We look for a crystal with an elastic constant C12 of 115 GPa, give or take 2 GPa, among 9 elemental crystals. The calculations use r2SCAN+D3(BJ) in GPAW and are done for one candidate at a time.

For each candidate, the volume per atom is available from earlier calculations, as listed here.

```
candidate  structure  volume per atom (Å³)
Na               bcc                36.239
Ca               fcc                42.157
As              R-3m                21.583
Tl               hcp                29.110
Li               bcc                20.220
Sr               fcc                55.298
Te            P3_121                33.806
Ag               bcc                17.052
Cd               hcp                20.927
```

Earlier calculations on elemental crystals show that the elastic constant C12 mostly decreases as the volume per atom increases. This rule, which we apply only to elemental crystals, guides the choice.

1. For the first candidate, Li, we obtain an elastic constant C12 of 14 GPa.
2. Too low. We therefore choose Ag, whose volume per atom is smaller (17.052 Å³), and find 114 GPa.

This crystal meets the requirement, and we stop here after two runs.